**Finding the biaxial strain in the (0001) plane that gives Cd4Te2SeS (P3m1) the density I want**

The aim is to locate the biaxial strain in the (0001) plane for which the density of Cd4Te2SeS (P3m1) comes to 5.701 g/cm³ within 0.009 g/cm³, using WC in Quantum ESPRESSO 7.5. Keep in mind that the available settings are limited to -1.5, -0.75, 0, +0.75 and +1.5 %.

Starting at -0.75 %, the calculation yields 5.657 g/cm³. At this point the result is too low. We know that stretching a crystal usually lowers its density, so the search moves to -1.5 %, and that run gives 5.703 g/cm³. That is within the tolerance of the target, so the search stops here. An interpolation between the calculated points places exactly 5.701 g/cm³ at about -1.467 %.